Among 13 crystals that contain nickel, we look for a volume per atom of 15.2 Å³, allowing 0.4 Å³. Candidates are calculated one after another with r2SCAN in GPAW.

We list the known mean atomic mass for each candidate here.

```
candidate           structure  mean atomic mass (u)
TiNi2PtSi4                 Pm                    59
NiPdSiGe                 Pmm2                    66
HfNi2PtSi4                 Pm                    75
CoNiPtSi6                Imm2                    53
KNiF3        cubic perovskite                    31
NiSb              zinc blende                    90
TaAlNiAg                F-43m                    94
CoNi2Pd3Si3             I-4m2                    64
NiSb2                    Pnnm                   101
NiO                 rock salt                    37
AlNi                   P4/mmm                    43
NiSe                NiAs type                    69
Ni4Pt3SiGe3              P3m1                    97
```

We are guided by a trend from earlier results for crystals that contain nickel: a higher mean atomic mass mostly comes with a larger volume per atom. The first candidate is AlNi, with a volume per atom of 11.8 Å³. The value is too low, and NiPdSiGe, having a higher mean atomic mass of 66 u, is therefore examined. It gives 13.6 Å³. Drawing a straight line through the latest two results gives a mean atomic mass of about 86 u. We calculate NiSb (90 u) and obtain 22.5 Å³. The last two results point, on a straight line, to a mean atomic mass of about 70 u. The nearest remaining crystal is NiSe, with 69 u, giving 15.2 Å³. This is the crystal we were after, which completes the search.